Finding the share of P replaced by As at which In4SbP3 (P-43m) reaches the wanted mean nearest-neighbour distance

The question is at which share of P replaced by As the mean nearest-neighbour distance of In4SbP3 (P-43m) reaches 2.578 Å, within 0.004 Å. I answer it with LDA calculations in CP2K. Keep in mind that the setup allows 0, 33.3, 66.7 and 100 % and nothing else.

My first run is at 66.7 %. It gives 2.607 Å. The value is too high. With only one run I cannot tell the direction, so I try 100 % next and get 2.652 Å.

Drawing a straight line through the last two results, I expect the target near 45 %. I run the nearest available setting, 33.3 %, and get 2.593 Å. The value moves toward the target without reaching it, so I go on to 0 % and get 2.579 Å. This meets the target 2.578 Å within the tolerance, so no further runs are needed.